Which of 11 crystals of space group I-4m2 that contain arsenic has a lattice parameter a of 4.159 Å, within 0.007 Å? The lattice parameter a is calculated for one candidate at a time with PBE+D3 in CP2K. Below, the mean atomic mass is listed for each candidate. These values are already known.

\begin{tabular}{lr}
\hline
candidate & mean atomic mass (u) \\
\hline
Ga3As2N & 62.17 \\
Al3Ga4BiAs6 & 72.74 \\
AlIn4As5 & 86.09 \\
Ga3As2P & 65.00 \\
Al2GaAs2P & 50.75 \\
Ga3SbAs2 & 80.13 \\
AlGa2As2P & 57.87 \\
GaIn2AsP2 & 72.71 \\
AlGa2SbAs2 & 73.01 \\
Al3Ga4As6P & 60.02 \\
Al3SbAs2 & 58.76 \\
\hline
\end{tabular}

The choice of candidate follows a pattern seen earlier for crystals of space group I-4m2 that contain arsenic. Where the mean atomic mass is higher, the lattice parameter a is mostly larger as well.

1. The first candidate is AlIn4As5, with a lattice parameter a of 4.291 Å.
2. Too high. The next candidate should have a lower mean atomic mass, so we take Al3Ga4BiAs6 (72.74 u). Its result is 4.112 Å.
3. The last two results, joined by a straight line, reach the target at a mean atomic mass of about 76.25 u. Next comes AlGa2SbAs2, the closest left at 73.01 u, which gives 4.165 Å.

This result lies within the tolerance, which identifies the crystal being searched for.